## The biaxial strain in the (001) plane that gives Ga2In2Sb3As (Cm) a chosen density

At which biaxial strain in the (001) plane does the density of Ga2In2Sb3As (Cm) reach 5.464 g/cm³? A deviation of 0.006 g/cm³ is allowed. The runs use r2SCAN in the unnamed code. The settings at which a calculation may be performed are restricted to 0, +0.5, +1 and +1.5 %.

The first result is 5.547 g/cm³. It comes from the run at 0 %. So far the result was too high. It is known that stretching a crystal usually lowers its density. That pointed to +1 % as the next setting. The run gave 5.484 g/cm³. Draw a straight line through the last two results. It meets the target near +1.32 %. The closest setting is +1.5 %, which gives 5.452 g/cm³. Here the search stops without success. The results for +1 % and +1.5 % lie on either side of 5.464 g/cm³. No setting sits between these two. Neither result falls within the tolerance. Of the two, +1.5 % is closer, giving 5.452 g/cm³. A linear estimate places the target near +1.31 %.

Below is a summary of all runs. They follow the order in which they were carried out.

```
strain (%),density (g/cm³)
0,5.547
1,5.484
1.5,5.452
```